Using rev-vdW-DF2 in Quantum ESPRESSO 7.5, we calculate the formation energy of 10 crystals of space group Cm one by one until one reaches -0.23 eV/atom, within 0.03 eV/atom.

The following table collects the mean nearest-neighbour distance of the candidates from earlier calculations.

| candidate | mean nearest-neighbour distance (Å) |
|---|---|
| Ga2In2SeS3 | 2.41 |
| BiSbTe2Se | 2.99 |
| In6Sn3Te11Se | 2.95 |
| Ge4TeSeS2 | 2.52 |
| Sb4Te5Se | 2.86 |
| TiPtSe2S2 | 2.42 |
| Ge2Sb4Te5Se3 | 2.89 |
| WMoTeS3 | 2.47 |
| Ge4Te2SeS | 2.60 |
| PbTe3S | 2.86 |

To choose among the candidates, we use what earlier results for crystals of space group Cm show: a larger mean nearest-neighbour distance mostly comes with a higher formation energy.

1. The search starts with Ge2Sb4Te5Se3, which gives -0.15 eV/atom.
2. Because this is too high, we try Sb4Te5Se, which has a smaller mean nearest-neighbour distance (2.86 Å), and obtain -0.11 eV/atom.
3. This is a step in the wrong direction. For Sb4Te5Se the mean nearest-neighbour distance did not predict the result well, which shows that other factors matter too. The search goes on. Since the result lies above the target, we turn to a crystal with a smaller mean nearest-neighbour distance. This is Ge4Te2SeS, at 2.60 Å, and it gives -0.17 eV/atom.
4. That is too high, so the next candidate has a smaller mean nearest-neighbour distance: Ge4TeSeS2, with 2.52 Å. It gives -0.25 eV/atom.

With this result the search is complete, and this is the crystal that was looked for.